Searching sheets that contain bromine for a target ionisation energy

We look among 11 sheets that contain bromine for an ionisation energy of 5.5 eV, within 0.1 eV. The ionisation energy is computed for a single candidate at a time, using PBE+D3(BJ) in VASP 6.6.1. The band gap of every candidate is already known from earlier calculations. Here they are.

| candidate | form | band gap (eV) |
|---|---|---|
| Bi4BrCl3O4 | single layer | 2.7 |
| Mg2Br3Cl | single layer | 4.9 |
| InSb2Se4Br | 2 layers | 1.2 |
| ZrBrN | parallel, Br over Zr | 1.6 |
| CaCdBr4 | 2 layers | 3.3 |
| BiBr3 | 2 layers | 2.8 |
| Mg4I5Br3 | single layer | 3.7 |
| ZnGeBr6 | single layer | 1.5 |
| NbAlBr2N2 | single layer | 1.1 |
| YBr3 | 3 layers | 3.7 |
| LiBiBr2Cl2 | 3 layers | 2.7 |

For sheets that contain bromine, earlier results point one way. When the band gap is larger, the ionisation energy is mostly higher too. That helps decide which candidate to try. For YBr3, the first candidate, the ionisation energy is 7.4 eV. Too high. NbAlBr2N2 has a smaller band gap, namely 1.1 eV, so it comes next. It gives 5.5 eV. This is the crystal the search was looking for.